We have 13 crystals of space group P4/mmm that contain carbon to choose from. We want one with a Debye temperature of 981.7 K, give or take 10.0 K. Each candidate is calculated in turn with PBEsol in GPAW 26.7.0.

From earlier calculations, each candidate has a known mean nearest-neighbour distance. The table collects them.

\begin{tabular}{lr}
\hline
candidate & mean nearest-neighbour distance (Å) \\
\hline
ZrNbC2 & 2.265 \\
TiNbCN & 2.167 \\
ZrNbCN & 2.240 \\
HfTaC2 & 2.254 \\
HfNbCN & 2.232 \\
TaWC2 & 2.195 \\
TiVC2 & 2.101 \\
HfNbC2 & 2.259 \\
ZrTaC2 & 2.261 \\
Hf2TaNbC4 & 2.247 \\
TaVC2 & 2.154 \\
ZrVC2 & 2.190 \\
ZrHfSiC & 2.501 \\
\hline
\end{tabular}

To choose, we use what earlier results show for crystals of space group P4/mmm that contain carbon. Those with a larger mean nearest-neighbour distance mostly have a lower Debye temperature.

The first candidate is ZrNbCN. Its Debye temperature comes out as 732.1 K. The result is too low. We move to a smaller mean nearest-neighbour distance and take TiVC2 (2.101 Å). It gives 979.2 K. The search is over after two runs: this crystal is the one we were looking for.